# Tuning of the band gap of SiO2 (rutile) by strain along [100] under uniaxial stress

At which strain along [100] under uniaxial stress does the band gap of SiO2 (rutile) come to 7.82 eV, within 0.01 eV? This is answered by TASK calculations carried out in GPAW. The calculations were based on structures previously relaxed with PBEsol. The settings available for runs are limited to -1, 0, +1 and +2 %.

At -1 %, a value of 7.97 eV is obtained. With the end of the range already tried and found too high, the remaining settings all lay on one side. Of these, 0 % was chosen next. It gave 7.91 eV. The last step went the right way but not far enough, so +2 % is tried next. It gives 7.82 eV. With this, 7.82 eV is matched within the tolerance after three runs, and the search is closed.